## Finding a crystal with a set effective hole mass among crystals that contain tellurium

This section searches 10 crystals that contain tellurium for an effective hole mass of 0.144 mₑ, within 0.010 mₑ. Each candidate is calculated in turn with AM05 in VASP. The table shows the band gap for each candidate. These values were obtained in earlier calculations.

```
candidate           band gap (eV)
Zn4TeSe2S (Pm)               0.75
Mg6TeSeS4 (P3m1)             1.27
Zn4Te2SeS (C2)               0.97
MgTe (zinc blende)           2.41
GaInHgTe4 (I-4)              0.47
Ge3SnTe4 (Cm)                0.33
ZnTe (zinc blende)           1.26
Ge3TeSeS (P3m1)              0.40
ZnTe (wurtzite)              1.28
Mg4TeSe2S (Pm)               1.90
```

For crystals that contain tellurium, earlier results link band gap and effective hole mass. A higher value of one mostly comes with a higher value of the other. The choice of candidates follows this.

Candidate 1 is Mg4TeSe2S, with an effective hole mass of 0.525 mₑ.

The result is too high. So the search turns to a smaller band gap. The choice is Ge3SnTe4, at 0.33 eV. Its result is 0.076 mₑ.

A linear estimate from the last two results gives a band gap of about 0.57 eV. The closest remaining candidate is GaInHgTe4, with 0.47 eV. Its result is 0.147 mₑ.

The tolerance is met. The search ends after three runs.